Calculations with PBE in GPAW were run one candidate at a time to find which of 10 crystals of space group P3m1 that contain arsenic gives a minimum optical phonon frequency of 39.66 cm⁻¹ within 2.00 cm⁻¹.

Previously calculated volumes per atom of the candidates are listed below.

```
candidate    volume per atom (Å³)
ZnSnAs2                    26.256
LiCrAsCl                   18.071
Ga3InSb2As2                28.375
AlIn2AsP2                  25.331
LiCrAsBr                   19.526
Ga2SbAs                    26.944
Al2GaSb2As                 28.081
B2SbAs                     16.065
Al2SbAs                    26.725
AlInSbAs                   29.655
```

Earlier results for crystals of space group P3m1 that contain arsenic showed that those with a larger volume per atom mostly had a lower minimum optical phonon frequency. This trend was used to choose the next candidate.

1. Run one was done for AlIn2AsP2 and gave 44.00 cm⁻¹.
2. To bring the value down, a larger volume per atom was needed. ZnSnAs2, at 26.256 Å³, was calculated and returned 40.98 cm⁻¹.

This crystal fulfilled the target, 39.66 cm⁻¹, and the search ended after two runs.